For Zr2CoSi2 (C2/m), the question is which strain along [001] under uniaxial stress gives a volume per atom of 16.04 Å³, to within 0.01 Å³. It is answered with SevenNet-0 calculations in SevenNet 0.13.0. The available settings are limited to -1.5, -0.75, 0, +0.75 and +1.5 %.

The search starts at −0.75 %, which gives 16.08 Å³.

Because stretching a crystal usually gives it more volume, a value that is too high points towards −1.5 %. That setting yields 16.04 Å³. The result is close enough to the target, and no further runs are needed.